Among 9 crystals that contain zirconium, I searched for one with a shear modulus of 72.7 GPa, within 2.0 GPa. The calculations used MACE-MPA-0+D3(BJ) in MACE 0.3.16, one candidate per run. Earlier calculations give the mean nearest-neighbour distance of each candidate. Here they are:

\begin{tabular}{lr}
\hline
candidate & mean nearest-neighbour distance (Å) \\
\hline
Mg4ZrGeO8 (I-4) & 1.8923 \\
ZrHf2TiS8 (C2/m) & 2.4926 \\
ZrHf3Se2S6 (Cm) & 2.5557 \\
ZrSnS4 (P2/m) & 2.5690 \\
ZrSi3O8 (P2/m) & 1.8146 \\
Zr2HfSiO8 (I-4) & 1.8887 \\
ZrPtS4 (P3m1) & 2.4729 \\
BaSrZrPdO6 (F-43m) & 2.1936 \\
ZrHf2Se5S (P3m1) & 2.6449 \\
\hline
\end{tabular}

The choice was guided by earlier results for crystals that contain zirconium. In those, a larger mean nearest-neighbour distance mostly came with a lower shear modulus. ZrSnS4 came first. Its shear modulus is 24.4 GPa. That is too low. So the next candidate has a smaller mean nearest-neighbour distance: BaSrZrPdO6, at 2.1936 Å. It gives 72.0 GPa. This is the one. The search among the crystals stops here.